The question here is which biaxial strain in the (0001) plane gives Ga2SeS (P-6m2) a minimum direct gap of 1.76 eV, within 0.02 eV. It is answered by a series of r2SCAN calculations in GPAW 26.7.0. All structures had first been relaxed using PBE+D3(BJ), and these calculations start from the relaxed geometries. Calculations are available only at the settings -1.5, -1, -0.5 and 0 %.

The first run, at 0 %, gives 1.51 eV.
The result of the first run, made at an end of the range, is too low. Only settings on one side are left, and -0.5 % comes next, giving 1.64 eV.
A straight line fitted to the previous two runs crosses the target at about -0.96 %. The next calculation uses the closest available setting, -1 %, and yields 1.77 eV.
This meets the target of 1.76 eV within the tolerance, and the search concludes after three runs.